We want to find the biaxial strain in the (0001) plane at which AlN (wurtzite) has a density of 3.20 g/cm³, give or take 0.01 g/cm³. To do so, we run calculations with LAK in VASP 6.6.1. The calculations can only be carried out at a fixed set of settings, namely -2, -1, 0, +1 and +2 %.

Starting at 0 %, the calculation returns 3.25 g/cm³. The value so far is too high. Since stretching a crystal usually lowers its density, the next setting to try is +2 %, on the side this points to. It gives 3.16 g/cm³. Following a straight line through the latest two runs leads to roughly +1.1 %. At +1 %, the closest setting, the value is 3.20 g/cm³. That result lies within the tolerance, and the search ends here, after three runs.